For GaAlAs2 (R3m), the strain along [0001] under uniaxial stress is adjusted until the calculated density lies within 0.006 g/cm³ of 4.528 g/cm³. All runs use PBEsol in GPAW. Runs can be performed at -4.5, -3, -1.5 and 0 %, and at no other setting.

At 0 % the calculation yields 4.450 g/cm³. The setting −3 % is chosen next, since the value so far is too low and stretching a crystal usually lowers its density. The calculation at −3 % gives 4.527 g/cm³. With this result the target of 4.528 g/cm³ is reached within the tolerance, and the search stops.